This search uses PET-MAD-S 1.6 in UPET 0.3.1 to find the biaxial strain in the (110) plane at which GaInSb2 (P-4m2) reaches a volume per atom of 31.15 Å³ within 0.10 Å³. Only a fixed set of settings is available for the runs, namely -4.5, -3, -1.5 and 0 %.

Our first calculation is at 0 %. The result is 31.93 Å³. The result so far is too high. Since stretching a crystal usually gives it more volume, the next setting should lie on the side that corrects this, so we ran -3 %, which gave 30.94 Å³. The target lies between the results at -3 % and 0 %, so we next try -1.5 %, which lies between them. It gives 31.44 Å³. The target of 31.15 Å³ falls between the results of the neighbouring settings -3 % and -1.5 %. Because neither result is within the tolerance and there is nothing in between to try, the search ends here. The closest result, 30.94 Å³, comes from -3 %. A straight-line estimate between the two gives about -2.4 %.

To see the runs side by side, the table below gives each of them in the order it was carried out.

| strain (%) | volume per atom (Å³) |
|---|---|
| 0 | 31.93 |
| -3 | 30.94 |
| -1.5 | 31.44 |